## Picking one of the crystals that contain tantalum by its effective electron mass

The target was an effective electron mass of 1.90 mₑ, within 0.07 mₑ, and the candidates were 12 crystals that contain tantalum. I calculated them one at a time with PBEsol in CP2K 2026.2.

The minimum direct gap of each candidate was already known from earlier calculations:

| candidate | structure | minimum direct gap (eV) |
|---|---|---|
| NaTaN2 | R-3m | 2.050 |
| KLaTaInO6 | P4mm | 2.370 |
| ScTaO4 | P2_1/c | 2.671 |
| CaTaNO2 | P4/mmm | 0.465 |
| Ba2ScTaO6 | P4/mmm | 1.214 |
| Sc2TaNbO8 | P2 | 3.662 |
| LuScTa2O8 | Cm | 3.746 |
| Ba3SrTaNbS9 | P3m1 | 0.408 |
| K2TaNbO6 | Fm-3m | 1.701 |
| KLiTa2O6 | R32 | 2.551 |
| RbTaO3 | C2/m | 3.676 |
| Rb3TaNb2O9 | Cm | 2.569 |

Earlier results for crystals that contain tantalum showed that those with a larger minimum direct gap mostly had a larger effective electron mass, so I used that to guide the choice.

My first pick was ScTaO4, with a result of 0.63 mₑ. Since the value was too low, I went for LuScTa2O8, with a larger minimum direct gap of 3.746 eV. It came out at 1.92 mₑ. With this crystal inside the tolerance, the search was complete after two runs.